At which pressure does the lattice parameter a of Y2TaN3O (Immm) reach 3.8758 Å, within 0.0040 Å? We answer this with calculations using HSE06 in the unnamed code. Runs are available at 0, 5, 10 and 15 GPa and at no other settings.

Our starting point is 15 GPa, which gives 3.7959 Å. The result is too low, and pressure usually shortens the lattice parameters. Following that, we choose 5 GPa for the next run and obtain 3.8458 Å. A linear estimate from the last two runs points to about −1.0 GPa. The nearest setting available is 0 GPa, and there the result is 3.8748 Å. We are now close enough to the target of 3.8758 Å, and the search is complete after three runs.